The aim is to find the biaxial strain in the (010) plane at which Cu3Sn (Pmmn) has a mean nearest-neighbour distance of 2.5946 Å, within 0.0010 Å. The runs use r2SCAN in the unnamed code. Runs can be made at -3.6, -2.4, -1.2 and 0 % only.

A first calculation at 0 % yields 2.6093 Å. So far the value was too high. The search moved to −1.2 % because stretching a crystal usually moves its atoms apart. This run gave 2.6045 Å.

By a linear estimate, the target lies at about −3.7 %. The run is made at −3.6 %, the nearest possible setting. It yields 2.5809 Å. A straight line through the last two runs reaches the target at about −2.2 %. The nearest available setting is −2.4 %. It gives 2.5941 Å. This is within the tolerance, and the search ended.